The question for this part of the work was at what biaxial strain in the (001) plane the density of ScGaP2O8 (P-4) comes to 2.383 g/cm³, within 0.007 g/cm³. We answered it with PET-OMAD-S calculations in UPET. Only the settings -2, -1, 0, +1 and +2 % were available for runs, and no values between them have been computed.

At 0 %, the first calculation returned 2.445 g/cm³. Since stretching a crystal usually lowers its density, and the value found so far was too high, the search shifted to +1 %, where the result was 2.413 g/cm³. The last two runs, joined by a straight line, point to about +1.9 %. At +2 %, the nearest setting we could use, the calculation gave 2.380 g/cm³. That is close enough to the target of 2.383 g/cm³, and no further runs were needed.